# Finding the biaxial strain in its plane for a set minimum direct gap in LaLuGeI2 (single layer)

Here, PBE calculations in Quantum ESPRESSO locate the biaxial strain in its plane that gives LaLuGeI2 (single layer) a minimum direct gap of 0.58 eV to within 0.01 eV. Before these calculations, a relaxation with PBEsol fixed the crystal structures. Runs are possible at -1.2, 0, +1.2 and +2.4 % only.

The initial setting is 0 %, and the result is 0.49 eV. This is below the target. One run does not show which way to move, so a second run follows at -1.2 %. It gives 0.39 eV.

A linear estimate from the last two runs puts the target near +1.1 %. The run at +1.2 %, the closest setting available, gives 0.58 eV. The value falls within the tolerance of the target, which ends the search.